# Finding the biaxial strain in the (010) plane that gives Zr2HfTa3N6 (Pmm2) the strain normal to the plane we want

Suppose we want the strain normal to the plane of Zr2HfTa3N6 (Pmm2) to be −0.43 %, give or take 0.04 %. What biaxial strain in the (010) plane is needed? Calculations with PBE, using the unnamed plane-wave code, will tell us. Each calculation has to use one of the settings listed here: -1, -0.5, +0.5 and +1 %.

Our first calculation is at +0.5 %. The result is −0.21 %. So far the value is too high. Since a crystal that is stretched in a plane usually gets thinner across it, the next setting to try is +1 %, which gives −0.45 %. That falls within the tolerance, and the search is complete. Interpolating between the runs we have made, exactly −0.43 % corresponds to about +0.958 %.